Using PBEsol in VASP 6.6.1, candidates from 10 crystals of space group P4/mmm that contain fluorine are calculated in turn to find a bulk modulus of 88 GPa, within 3 GPa. Known volume per atom of the candidates, taken from earlier calculations:

| candidate | volume per atom (Å³) |
|---|---|
| K2IF | 34.544 |
| TaSF2 | 19.135 |
| CdPbF4 | 14.926 |
| Cs2CuSbF6 | 19.236 |
| CaCdF4 | 13.223 |
| SrAlS2F | 17.462 |
| BaSrF4 | 17.788 |
| YHF2 | 19.775 |
| HgPbF4 | 15.517 |
| K2AlF5 | 16.131 |

The choice follows earlier results for crystals of space group P4/mmm that contain fluorine: those with a larger volume per atom mostly have a lower bulk modulus.

First candidate: CdPbF4, with a bulk modulus of 92 GPa. The value lies above the target. A larger volume per atom is called for, and HgPbF4, at 15.517 Å³, gives 89 GPa. Close enough to 88 GPa, so this crystal is the one looked for.